At which biaxial strain in the (0001) plane does ZnHgSeS (R3m) have a volume per atom of 24.10 Å³? A deviation of up to 0.09 Å³ is accepted. The search uses PBEsol calculations run in GPAW. The set of accessible settings is limited to -1.5, 0, +1.5 and +3 %.

At +3 %, the first run gives 24.73 Å³. The current value is too high. It is known that stretching a crystal usually gives it more volume. The next setting is chosen on that basis. The run uses 0 %. It gives 23.86 Å³. By a straight line through the last two points, the target lies near +0.8 %. +1.5 % is the nearest setting available. It yields 24.29 Å³. Between 0 % and +1.5 % there is no further setting. Their results enclose the target of 24.10 Å³. Each result is outside the tolerance. The nearest is +1.5 %. It gives 24.29 Å³. The target would be reached at about +0.8 % on a straight line.